The aim is to find the biaxial strain in the (110) plane at which Si5Ge3 (P-43m) has a mean nearest-neighbour distance of 2.3648 Å, to within 0.0020 Å. Calculations use PBEsol in GPAW. Runs are possible only at -3, -2, -1 and 0 %, so the answer is limited to these settings.

The first run, at 0 %, gives 2.3797 Å.

Setting -1 % is tried next and gives 2.3655 Å. The choice follows from the last result being too high, since stretching a crystal usually moves its atoms apart.

That meets the target of 2.3648 Å within the tolerance. The search ends after two runs.